This search looks among 12 crystals of four elements for a minimum direct gap of 2.0 eV, within 0.1 eV, calculating one candidate at a time with PBEsol in CP2K 2026.2. The crystal structures had been relaxed with HSE06 before these calculations.

Below, the known mean atomic mass is given for each candidate.

| candidate | mean atomic mass (u) |
|---|---|
| Zn2GeSnO6 (R3) | 41.8 |
| HfCd4SiO8 (P2/m) | 56.0 |
| Cd4SiSnO8 (P2/m) | 51.7 |
| SrAlGaSe4 (P4/nbm) | 71.5 |
| Ba2Al3InO8 (P3) | 42.7 |
| Ba2ScAl3O8 (P3) | 37.8 |
| Sr2ZnBiP (P2_1/m) | 96.1 |
| BaCaTi2O6 (Pmm2) | 36.9 |
| Ba3Zr2TiO9 (P-3m1) | 52.4 |
| Ba2Al3GaO8 (P3) | 39.5 |
| SrHf2PbO6 (Imm2) | 74.8 |
| LuScB2O6 (R-3) | 33.8 |

In earlier results for crystals of four elements, crystals with a higher mean atomic mass mostly show a smaller minimum direct gap, and the candidates are chosen accordingly.

First, LuScB2O6 is calculated, giving 4.4 eV. Too high. Next comes SrAlGaSe4, whose mean atomic mass is higher at 71.5 u, and it gives 1.9 eV. This is within the tolerance of the target, so this crystal is the one sought.